**The net spin moment per atom of crystals of space group P3m1 that contain copper and the search for a target value**

Here, 8 crystals of space group P3m1 that contain copper are candidates. One of them should have a net spin moment per atom of 0.845 μB, within 0.030 μB. The candidates are calculated one by one with PBEsol, using GPAW 26.7.0. Relaxation of the structures was done beforehand, with PBE.

The density of states near the Fermi level of each candidate is known from earlier calculations. The values are listed below.

```
candidate,DOS within 0.2 eV of the Fermi level (states/eV per atom)
NiCuIr,1.24
CoNiCu,1.11
FeCuSe2,1.04
InCo2Cu,0.85
AlCo2Cu,0.86
NiCu2Ir,1.12
CoCuPt,0.97
Co2CuAg,0.58
```

Among crystals of space group P3m1 that contain copper, a higher density of states near the Fermi level has mostly been found together with a smaller net spin moment per atom. The choice of candidates is guided by this.

First, NiCuIr is calculated. The result is 0.190 μB. The value is too low. The next candidate, InCo2Cu, has a lower density of states near the Fermi level (0.85 states/eV per atom). For it, 0.826 μB is obtained. The crystal sought has therefore been found.